We sought, among 9 crystals of space group P-3m1, a crystal with a band gap of 1.448 eV to within 0.060 eV. Candidates were calculated one after another with vdW-DF using SIESTA. Structural relaxation had been carried out beforehand using PBE+D3(BJ). The following table gives the known mean atomic mass of each candidate.

| candidate | mean atomic mass (u) |
|---|---|
| Pd3P2S8 | 49.05 |
| ZrTaSe4 | 98.01 |
| Al2SeS | 41.25 |
| WMoSe4 | 99.28 |
| TaMoSe4 | 98.80 |
| CdB2I8 | 104.48 |
| In2SeS | 85.17 |
| Ga2SeS | 62.62 |
| TiTaSe4 | 90.78 |

For crystals of space group P-3m1, earlier results indicate that the band gap is mostly smaller where the mean atomic mass is higher. The search made use of this relation. The first candidate, WMoSe4, gives a band gap of 0.815 eV. The value lies below the target. The next candidate, In2SeS, has a lower mean atomic mass of 85.17 u and gives 0.626 eV. Contrary to the rule of thumb, the result for In2SeS moved away from the target, indicating that the mean atomic mass is not the only factor. To raise the result, we selected a crystal with a lower mean atomic mass: Pd3P2S8, at 49.05 u. Its calculation yields 1.409 eV. With the tolerance met, this crystal is identified as the one sought.